# Screening of zirconium-doped crystals that contain sulfur by change in volume per atom

A search was made among 11 zirconium-doped crystals that contain sulfur for a change in volume per atom of -2.5 %, within 0.1 %, with each candidate calculated in turn using PBEsol in the unnamed code.

Previously calculated values of the distance to the site's neighbours for the candidates were as follows.

```
candidate	crystal structure	defect	mean distance to neighbours (Å)
BaLa2MnS5	I4/mcm	Zr-doped, cell of 36 atoms	2.784
BaNbS3	P6_3/mmc	Zr-doped, cell of 30 atoms	2.545
TiS	WC type	Zr-doped, cell of 36 atoms	2.517
BaLaAlS4	P2_1/m	Zr-doped, cell of 28 atoms	2.653
In5AgSe4S4	P-42m	Zr-doped, cell of 28 atoms	2.487
CdS	zinc blende	Zr-doped, cell of 32 atoms	2.469
YS2	C2/m	Zr-doped, cell of 24 atoms	2.652
BaTiS4	C2/c	Zr-doped, cell of 48 atoms	2.564
TiS2	I4_1/amd	Zr-doped, cell of 24 atoms	2.525
LuS	rock salt	Zr-doped, cell of 32 atoms	2.647
Cu2ZnSnS4	I-42m	Zr-doped, cell of 32 atoms	2.425
```

For zirconium-doped crystals that contain sulfur, previous results indicated that the distance to the site's neighbours and the change in volume per atom mostly moved in opposite directions, those with a larger distance to the site's neighbours having a smaller change in volume per atom. This informed the selection. The search began with Zr-doped CdS, which gave a change in volume per atom of 1.3 %. The value lay above the target, so the search moved to a larger distance to the site's neighbours. For Zr-doped BaLaAlS4, with 2.653 Å, the calculation gave -1.8 %. Being too high, the result led to the choice of Zr-doped BaLa2MnS5, a crystal with a larger distance to the site's neighbours of 2.784 Å, which yielded -2.5 %. The search concluded with Zr-doped BaLa2MnS5, whose value of -2.5 % met the target.